At what biaxial strain in the (010) plane does the mean nearest-neighbour distance of TaNbO5 (Pmn2_1) reach 1.8854 Å, within 0.0020 Å? Calculations with PBEsol in VASP 6.6.1 answer this. The choice of setting is limited to -1.5, -0.75, 0, +0.75 and +1.5 %.

The first run, at -1.5 %, gives 1.8628 Å. So far the result is too low. Since stretching a crystal usually moves its atoms apart, the search moves to 0 %. The value there is 1.8845 Å. This is within the tolerance of the target. The search ends.